Problem: find the share of Zr replaced by Sn for which the volume per atom of Ba2SrZr3O9 (P-3m1) is 14.59 Å³, within 0.03 Å³. Method: calculations with PBE, carried out in VASP 6.6.1. Runs are possible at 0, 33.3, 66.7 and 100 % and at no other setting.

We start at 33.3 %. The result is 14.78 Å³. Since the result is too high and one point alone does not give a direction, a second run follows at 100 %. The result is 14.43 Å³. From a straight line through the two latest points, the target should be near 70 %. At 66.7 %, the nearest possible setting, we get 14.60 Å³. The search is therefore complete after three runs, with the result within the tolerance.